**Finding a crystal with a wanted effective hole mass among crystals of space group C2/m**

Which of 13 crystals of space group C2/m has an effective hole mass of 1.4 mₑ, within 0.1 mₑ? We calculate the effective hole mass for one candidate at a time with LDA in SIESTA. We already know the minimum direct gaps from earlier calculations. They are:

```
candidate   minimum direct gap (eV)
LiScZr2O6                     3.363
Li5SbO5                       3.087
AlIn3N4                       1.335
W2TeS3                        1.283
Ga2SeS                        1.040
YSc2GaN4                      1.034
Li2As3                        0.482
ScAlN2                        1.606
Sr2ZrSnO6                     3.837
ZrHf2S6                       0.706
YAl2GaN4                      1.909
NbAlO4                        3.701
GeSnBi4Te8                    0.319
```

For crystals of space group C2/m, earlier results show that a larger minimum direct gap mostly goes with a larger effective hole mass. This guides the choice.

We start with ZrHf2S6, which gives 0.5 mₑ.

The value is too low. Next comes ScAlN2, whose minimum direct gap is larger, at 1.606 eV. It gives 0.4 mₑ.

With ScAlN2, the value moved away from the target. So the minimum direct gap does not settle the result by itself. We keep searching. Since the value is too low, the next candidate has a larger minimum direct gap. That is Li5SbO5, with 3.087 eV. Its result is 1.4 mₑ.

This is the crystal we looked for.